The target is a volume per atom of 15.20 Å³ for HfZn2 (cubic Laves), within 0.02 Å³. To find the biaxial strain in the (001) plane that gives it, runs with LDA in SIESTA were made. Only the following settings are available for the runs: -0.8, 0, +0.8 and +1.6 %.

The search begins at 0 %, which gives 14.91 Å³. Because stretching a crystal usually gives it more volume, a value that is too low calls for a move toward +0.8 %. The run there gives 15.06 Å³. Drawing a straight line through the last two results puts the target near +1.55 %, so the next run is at +1.6 %. It gives 15.21 Å³. With this, the search is complete after three runs.